The question here is which biaxial strain in the (001) plane brings the Fermi velocity of Al2CuRh (P4/mmm) to 6.05 ×10⁵ m/s, with a tolerance of 0.06 ×10⁵ m/s. The runs were done with PBE in VASP. Only the settings -2, -1, 0, +1 and +2 % are available for runs.

The search begins with a run at 0 %, which gives 6.99 ×10⁵ m/s.

Too high so far, and with one point the direction is unknown. The run at +2 % gives 6.02 ×10⁵ m/s.

That is within the tolerance, which ends the search after two runs.

An interpolation between the runs puts the exact value of 6.05 ×10⁵ m/s at about +1.94 %.